**Matching a required effective hole mass among crystals that contain yttrium**

Among 9 crystals that contain yttrium, one with an effective hole mass of 1.8 mₑ to within 0.1 mₑ is sought. Each candidate in turn is calculated with revPBE in FLEUR MaX-R8.1. The geometries come from an earlier relaxation with PBE.

Earlier calculations give the band gap of each candidate, as listed below.

```
candidate         band gap (eV)
LuYAl2O6 (P-3m1)          3.582
Y2ScAlN4 (P2/m)           0.348
YTlSeS (R3m)              1.479
YGaP2 (P-4m2)             0.352
LaYAl2O6 (P-3m1)          3.523
YScAlN3 (C2/c)            0.636
LuYO3 (P3m1)              4.273
Y2ZnO4 (R3m)              2.413
YScAl2O6 (R32)            4.034
```

Earlier results for crystals that contain yttrium show that those with a larger band gap mostly have a larger effective hole mass. This relation guides the choice among the candidates.

1. The search starts with Y2ScAlN4, which gives 0.4 mₑ.
2. The result is too low. The next candidate therefore has a larger band gap: LaYAl2O6, at 3.523 eV, which gives 1.8 mₑ.

This crystal is therefore the one sought, and the search ends.